## Screening crystals that contain sodium by minimum direct gap

Among 15 crystals that contain sodium, the aim was a minimum direct gap of 0.55 eV to within 0.10 eV. Each candidate was calculated in turn with WC in Quantum ESPRESSO 7.5. All structures had first been relaxed with PBEsol. The mean atomic mass was already known for each candidate and is listed below.

| candidate | structure | mean atomic mass (u) |
|---|---|---|
| NaHf2BiO6 | I-42m | 68.49 |
| NaNbO3 | Pnma | 32.78 |
| NaAsCO | R3m | 31.48 |
| NaInS2 | R-3m | 50.48 |
| NaNbO3 | Pm | 32.78 |
| NaNbO3 | cubic perovskite | 32.78 |
| NaLiAs2Se4 | Cm | 61.96 |
| Na4Mg2SeS3 | Fmm2 | 31.57 |
| NaO | P-62m | 19.49 |
| KNaGa2Te4 | I422 | 88.99 |
| NaNbO3 | R3m | 32.78 |
| Na2InH4ClO4 | P4/nmm | 22.02 |
| NaSbO3 | Pnma | 38.55 |
| NaMgAs | P4/nmm | 40.74 |
| NaAgCl2 | P4/mmm | 50.44 |

For crystals that contain sodium, a higher mean atomic mass had mostly come with a smaller minimum direct gap in earlier results, so the search followed that trend.

1. The minimum direct gap of NaInS2, the first candidate, was 2.00 eV.
2. The value exceeded the target, so we moved to a higher mean atomic mass and took KNaGa2Te4 (88.99 u), which gave 0.52 eV.

This was the crystal being looked for, and the search ended there.